Search among crystals of space group R32 that contain oxygen for a given minimum optical phonon frequency

Which of 10 crystals of space group R32 that contain oxygen has a minimum optical phonon frequency of 211.5 cm⁻¹ within 5.0 cm⁻¹? Minimum optical phonon frequency is calculated one candidate at a time with rigid-ion Morse in LAMMPS. Each candidate's bulk modulus is already known from earlier calculations:

```
candidate      bulk modulus (GPa)
ScAlO3                      238.8
Ca6Ti2ZnCoO12               114.7
ZnSnO3                      159.9
CrFeO3                      233.3
AlFeO3                      253.2
MgGeO3                      197.2
ScFeO3                      221.2
SiO2                         64.8
ZnSiO3                      219.5
MgSiO3                      214.6
```

Earlier results for crystals of space group R32 that contain oxygen show that a higher bulk modulus mostly goes with a higher minimum optical phonon frequency. This guides the choice of candidates.

ZnSnO3 first. Its minimum optical phonon frequency comes out as 113.9 cm⁻¹. Since the result falls short, the next pick has a higher bulk modulus: AlFeO3 at 253.2 GPa, yielding 227.9 cm⁻¹. By a straight line through the last two results, the target lies near a bulk modulus of 239.8 GPa. ScAlO3, at 238.8 GPa, comes nearest and gives 212.1 cm⁻¹. Match found after three runs: this crystal meets 211.5 cm⁻¹ within tolerance.